Using PBE in VASP, I searched 17 films with (110) faces for an ionisation energy of 6.1 eV, within 0.1 eV, one calculation at a time. For each candidate, the band gap is known from earlier calculations. Here are the values.

| candidate | crystal structure | film | band gap (eV) |
|---|---|---|---|
| ZnGeAs2(110) | I-42d | 8.1 Å | 0.43 |
| CdO(110) | zinc blende | 7.3 Å | 0.68 |
| SnSiO4(110) | I4_1/amd | 9.3 Å | 1.73 |
| Cd2TeS(110) | – | 9 Å, S at the surface | 0.95 |
| RbKCl2(110) | P4/mmm | 13.1 Å | 4.75 |
| PbTe(110) | rock salt | 4.6 Å | 1.16 |
| LiI(110) | rock salt | 17.0 Å | 3.79 |
| AlSb(110) | zinc blende | 10.9 Å | 0.57 |
| GeSn(110) | zinc blende | 8.6 Å, H-capped | 0.53 |
| InAs(110) | zinc blende | 4.4 Å | 1.49 |
| In2PN(110) | – | 8 Å, N at the surface | 0.21 |
| CsRbPtCl6(110) | F-43m | 7.4 Å | 2.15 |
| Na2Se(110) | antifluorite | 19.3 Å | 1.91 |
| CdTe(110) | – | 12 Å, Te at the surface | 1.24 |
| CaMgGe(110) | half-Heusler | 19.2 Å | 0.64 |
| SiSn(110) | zinc blende | 6.4 Å, H-capped | 1.38 |
| NbNO(110) | I4_1md | 8.4 Å | 1.75 |

For films with (110) faces, earlier results show a clear tendency: a larger band gap mostly comes with a higher ionisation energy. I let this guide the choice.

First up is LiI(110), with an ionisation energy of 5.9 eV. The result is below the target, so I picked RbKCl2(110), whose band gap is larger at 4.75 eV. It gives 6.1 eV. So this is the crystal the search was meant to find.